For GaInAsP (R3m), the task is to tune the biaxial strain in the (0001) plane until the minimum direct gap is 0.479 eV, within 0.010 eV. Each setting is calculated with GLLB-SC in GPAW 26.7.0. We did not relax the structures with the same method. They had been relaxed with PBE before these calculations. We can run the calculation at -2, -1, 0, +1 and +2 %, but not at settings between these values.

A first run at 0 % yields 0.608 eV. This is too high. A single run says nothing about which way the value moves, so we tried +2 % as well and got 0.484 eV. The value is within the tolerance, and we stopped the search at this point, after two runs in total.